At which pressure does TiVMnFe (P4mm) reach a volume per atom of 11.65 Å³, within 0.03 Å³? We answer this with PET-OMAD-S calculations in UPET 0.3.1. Only the settings 0, 2.5, 5 and 10 GPa are available for runs.

The first run, at 0 GPa, gives 11.92 Å³. So far the result is too high. Given that pressure lowers the volume per atom, 2.5 GPa is the natural next step, and it gives 11.78 Å³.

Linearly, the last two runs point to about 4.8 GPa. Running at 5 GPa, the nearest available, yields 11.65 Å³. The search ends at 5 GPa with 11.65 Å³, after three runs.

All runs, in the sequence in which they were carried out, are collected here.

| pressure (GPa) | volume per atom (Å³) |
|---|---|
| 0 | 11.92 |
| 2.5 | 11.78 |
| 5 | 11.65 |